# Selection among crystals of three elements by maximum zone-centre phonon frequency without LO shift

Calculations with PBEsol in the unnamed code, performed for one candidate at a time, were used to find which of 12 crystals of three elements has a maximum zone-centre phonon frequency without LO shift of 247 cm⁻¹, within 7 cm⁻¹. Below, the candidates are listed together with their volume per atom, taken from earlier calculations.

| candidate | structure | volume per atom (Å³) |
|---|---|---|
| BaCa2F6 | P-3m1 | 15.250 |
| GaIn2As3 | Imm2 | 26.236 |
| CdHg4S5 | I-4m2 | 25.228 |
| Al5Co4Pt | P4/mmm | 11.867 |
| CuPtMo6 | Pm-3 | 14.803 |
| Na2GeO2 | P2_12_12_1 | 14.757 |
| SrCu2S2 | I4/mmm | 17.144 |
| Sr2CaF6 | Immm | 15.015 |
| Al12CuRu | Amm2 | 15.618 |
| InAlSb2 | P3m1 | 31.801 |
| TiMoGe | P3m1 | 16.127 |
| TiPtGe | half-Heusler | 17.287 |

For crystals of three elements, earlier results indicate that the maximum zone-centre phonon frequency without LO shift is mostly lower where the volume per atom is larger. This served as a guide in the search.

The first candidate, TiMoGe, gives a maximum zone-centre phonon frequency without LO shift of 287 cm⁻¹. With the value above the target, we turned to TiPtGe, whose volume per atom is larger at 17.287 Å³, giving 247 cm⁻¹. The search among crystals stopped here, with the sought crystal identified after two runs.